## Searching crystals of space group I4/mcm for a given mean nearest-neighbour distance

The task is to find, among 13 crystals of space group I4/mcm, one whose mean nearest-neighbour distance is 2.71 Å to within 0.03 Å. Each candidate is calculated separately with PBEsol in VASP.

For all candidates, the mean atomic mass is known in advance:

| candidate | mean atomic mass (u) |
|---|---|
| Ba3SnS5 | 76.8 |
| Mo2B | 67.6 |
| CrSb2 | 98.5 |
| AgAuF4 | 63.5 |
| Cs3MgCl5 | 66.7 |
| BaZrO3 | 55.3 |
| TiSi2 | 34.7 |
| TiZnO3 | 32.2 |
| SrTe2 | 114.3 |
| Ca3TiO5 | 27.6 |
| Al2Ni | 37.6 |
| Ti2Rh | 66.2 |
| MnZnO3 | 33.7 |

Among crystals of space group I4/mcm, a higher mean atomic mass mostly goes with a larger mean nearest-neighbour distance, according to earlier results. We use this to choose the next candidate.

First, MnZnO3 is calculated. The result is 1.90 Å.

To bring the value up, we pick a crystal whose mean atomic mass is higher: Ba3SnS5, at 76.8 u. The result is 2.72 Å.

Its value matches the target of 2.71 Å within the tolerance, and the search stops after two runs.